# Picking one of the crystals of space group R3 to match a minimum direct gap

Target: minimum direct gap equal to 2.5 eV within 0.1 eV, among 8 crystals of space group R3. Method HSEsol, code unnamed, one candidate per run. Geometries come from an earlier relaxation with PBEsol. The mean atomic mass of each candidate is already known:

| candidate | mean atomic mass (u) |
|---|---|
| ScAl2SbO6 | 31.7 |
| InNi2PO6 | 35.9 |
| InNi2SbO6 | 45.0 |
| Zn3TeO6 | 42.0 |
| Cu6Hg3As4S12 | 66.7 |
| GaIn3O6 | 51.0 |
| ScAl2BiO6 | 40.4 |
| InNi2AsO6 | 40.3 |

In crystals of space group R3, the mean atomic mass and minimum direct gap have mostly moved in opposite directions in earlier results: a higher mean atomic mass, a smaller minimum direct gap. That is used to pick the next candidate. First candidate: InNi2PO6, with a minimum direct gap of 3.4 eV. That is above target. Next is InNi2SbO6, with a higher mean atomic mass of 45.0 u. Result: 2.6 eV. That is close enough to 2.5 eV to be within the tolerance, so this crystal is the one sought.